Among 15 crystals of space group R3m, the one with a maximum zone-centre phonon frequency without LO shift of 608 cm⁻¹ is to be found, to within 20 cm⁻¹. The candidates are calculated one at a time in MACE 0.3.16 with MACE-MPA-0. Earlier calculations have provided the bulk modulus of all candidates. They are collected in the following table.

```
candidate    bulk modulus (GPa)
Al7As3P4                     90
ScInCdO4                    128
GaIn4Sb3As2                  45
SrTiNi2Sb2                   68
TaSiC2                      166
Al4Ga3As3P4                  85
AlInHgO4                    139
ZrMoCN                      227
Ga7SbAs3N3                   68
InBiSbAs                     43
MgSiN2                      141
GaInSb2                      45
Ga3In2P5                     72
Si3GeC                       93
TaNb2AlCo8                  221
```

From earlier results it is known that, for crystals of space group R3m, the maximum zone-centre phonon frequency without LO shift is mostly higher when the bulk modulus is higher. This rule, which is limited to crystals of space group R3m, is followed here.

1. First, ScInCdO4 is calculated, and a value of 540 cm⁻¹ is found.
2. This result is too low, so a crystal with a higher bulk modulus is chosen next: MgSiN2, whose bulk modulus is 141 GPa. It gives 1026 cm⁻¹.
3. From the last two results, a straight line suggests a bulk modulus of about 130 GPa. The candidate closest to this is AlInHgO4, with 139 GPa, and a value of 616 cm⁻¹ is found.

This result lies within the tolerance, and the search among the crystals is stopped here after three runs.